The aim is to find, among 11 films with (110) faces, a crystal whose surface energy is 1.2 J/m² within 0.1 J/m². We use LDA in VASP 6.6.1 and calculate one candidate at a time.

Earlier calculations give the mean nearest-neighbour distance for every candidate, as listed here.

```
candidate,crystal structure,film,mean nearest-neighbour distance (Å)
Cu(110),fcc,5.0 Å,2.4202
MgSiAs2(110),I-42d,10.5 Å,2.3780
CsSc3Au2Te6(110),C2/m,8.0 Å,2.7814
ScInN2(110),P4/mmm,4.5 Å,2.1666
ZnSnSb2(110),I-42d,6.6 Å,2.6474
TaNbC2(110),P4/mmm,6.6 Å,2.1410
BP(110),zinc blende,9.5 Å,1.9136
Si2N2O(110),Cmc2_1,4.7 Å,1.6297
SnSeS(110),I4_1md,10.6 Å,2.5597
Fe3NiB2(110),Fmm2,5.3 Å,2.0215
Li2AgSn(110),Heusler,8.9 Å,2.7845
```

The choice is guided by a trend seen in earlier results for films with (110) faces: a larger mean nearest-neighbour distance mostly means a lower surface energy. First we calculate SnSeS(110) and obtain 0.4 J/m². We need a higher value, so we choose TaNbC2(110) with its smaller mean nearest-neighbour distance of 2.1410 Å. It gives 1.9 J/m². From the last two results, a linear estimate suggests a mean nearest-neighbour distance of about 2.3364 Å. We take MgSiAs2(110), the nearest remaining crystal at 2.3780 Å, and get 0.8 J/m². A straight line through the last two results puts the target at a mean nearest-neighbour distance of about 2.2918 Å. Of the crystals left, ScInN2(110) comes nearest, at 2.1666 Å, and gives 1.2 J/m². So this is the crystal that matches the target of 1.2 J/m², and the search ends.